Search of crystals that contain sulfur for a given shear modulus

Target: shear modulus of 21.1 GPa, tolerance 2.0 GPa, among 10 crystals that contain sulfur. Shear modulus is computed per candidate, using PBEsol in VASP. Volume per atom of the candidates, from earlier calculations:

```
candidate	volume per atom (Å³)
Li8SO3 (Pm-3m)	9.7
Sr3PbS4 (Pm-3m)	26.4
Mg4Te3S (Pm-3m)	23.9
Mg6SeS5 (P31m)	23.1
NaLi2TaSe3S (Cm)	33.4
Pb3SeS2 (Immm)	26.6
SiS2 (P4_12_12)	21.4
ZrS2 (I-42d)	29.1
TaSF2 (P4/mmm)	19.1
InCd2CuS4 (I-42m)	22.7
```

The choice follows a trend seen before in crystals that contain sulfur. A larger volume per atom there mostly means a lower shear modulus.

Run 1, Mg6SeS5: 17.2 GPa.

This lies below the target. A crystal with a smaller volume per atom is tried next: SiS2, at 21.4 Å³. The result is 21.0 GPa.

That matches the target of 21.1 GPa, so this crystal is the answer. Search closed after two runs.